Dependence of the density of FeNi3 (I4/mmm) on strain along [110] under uniaxial stress

The question addressed here is at which strain along [110] under uniaxial stress the density of FeNi3 (I4/mmm) reaches 8.648 g/cm³, within 0.005 g/cm³. It is answered by MACE-MPA-0 calculations in MACE. Within the present scheme, calculations are possible exclusively at -0.75, 0, +0.75 and +1.5 %.

The search begins at 0 %, where the value is 8.615 g/cm³. The current value is too low. It is known that stretching a crystal usually lowers its density. The search therefore moves to -0.75 %, which yields 8.646 g/cm³. The target is reached at -0.75 %, where the value is 8.646 g/cm³. In total, two runs were required.